How to find the share of Zn replaced by Cd that gives LiZnAs (half-Heusler) a wanted Poisson's ratio

Using PBEsol in VASP, we calculate the Poisson's ratio of LiZnAs (half-Heusler) at several settings of the share of Zn replaced by Cd, looking for the one that gives 0.2441 within 0.0020. Runs are available at 0, 25, 50, 75 and 100 % and at no other settings.

We start at 75 % and get 0.2380. Since the value is too low and one run gives no direction, we probe at 25 %. This gives 0.2190.

Drawing a straight line through the last two results, we expect the target near 91 %. We run at 100 %, the closest setting we can use, and get 0.2451. We are now close enough to the target of 0.2441, and the search is complete after three runs.